**Finding a crystal with a set minimum direct gap among crystals of space group Cm**

Our task is to find, among 11 crystals of space group Cm, a crystal whose minimum direct gap is 0.893 eV, within 0.200 eV. Each candidate is calculated in turn with GLLB-SC, using GPAW 26.7.0. Before these calculations, the structures were relaxed with a different method, LDA. Before any calculation, we already know the mean atomic mass of each candidate, as listed below.

```
candidate     mean atomic mass (u)
AlIn2As2P                    72.91
Al2GaInO6                    33.45
GeSnTe2                     111.63
Ge5Te4S                      90.56
AlB5N6                       13.76
ZnCd3Se4                     89.81
AlGa6InAs6P2                 66.98
ZnCd3S4                      66.36
Ga3AlN4                      36.52
Zn5CdSe3S3                   64.37
AlIn3As4                     83.89
```

Earlier results for crystals of space group Cm show that those with a higher mean atomic mass mostly have a smaller minimum direct gap. We use this to guide the choice.

The search opens with Ga3AlN4. Its minimum direct gap is 4.144 eV. The value lies above the target. Moving to a higher mean atomic mass, we calculate AlIn2As2P, whose mean atomic mass is 72.91 u, and get 1.672 eV. By a straight-line estimate, we want a mean atomic mass of about 84.38 u. The remaining candidate closest to this is AlIn3As4, at 83.89 u, and it gives 0.950 eV. This is the crystal we were looking for, and the search ends here after three runs.